Finding a crystal with the required maximum zone-centre phonon frequency without LO shift among crystals of space group P4/mmm

Find which of 11 crystals of space group P4/mmm has a maximum zone-centre phonon frequency without LO shift within 30.00 cm⁻¹ of 165.74 cm⁻¹. Each candidate is calculated in turn, using SevenNet-0 in SevenNet.

Each candidate's mean atomic mass is already available and is listed here.

| candidate | mean atomic mass (u) |
|---|---|
| TiGa | 58.8 |
| SmY2ClO4 | 53.5 |
| Sr2TiPbO6 | 52.6 |
| CaZrAl2O6 | 28.1 |
| TaMo7 | 106.6 |
| Sr2ZrMnO6 | 41.7 |
| Ca3ZrHf2O9 | 47.5 |
| Ca2IrSnO6 | 48.7 |
| Sr2IrSnO6 | 58.2 |
| Hf2CoCu | 119.9 |
| LaLuSn6 | 128.3 |

Earlier results for crystals of space group P4/mmm show that those with a higher mean atomic mass mostly have a lower maximum zone-centre phonon frequency without LO shift. This guides the choice.

Starting with TiGa, the calculated maximum zone-centre phonon frequency without LO shift is 205.36 cm⁻¹. Too high, so Hf2CoCu is tried next, with its higher mean atomic mass of 119.9 u. Result: 146.49 cm⁻¹. We have found the crystal matching 165.74 cm⁻¹, after two runs.